I want the pressure at which the band gap of KLiNb2O6 (R32) reaches 1.93 eV, within 0.01 eV. I calculate it with PBE in SIESTA 5.4.2. Only 0, 3, 6 and 12 GPa can be computed, so I stay with those.

I start at 0 GPa. It gives 1.82 eV. Since the first run sat at an extreme setting and gave too low a value, only one direction is left to search. The next run used 3 GPa. It gave 1.88 eV. From a straight line through the last two runs: about 5.5 GPa. Next run at 6 GPa, the closest I can use. Result: 1.93 eV. This is close enough to 1.93 eV. The search ends after three runs.

I collect all runs in the table below, earliest first.

| pressure (GPa) | band gap (eV) |
|---|---|
| 0 | 1.82 |
| 3 | 1.88 |
| 6 | 1.93 |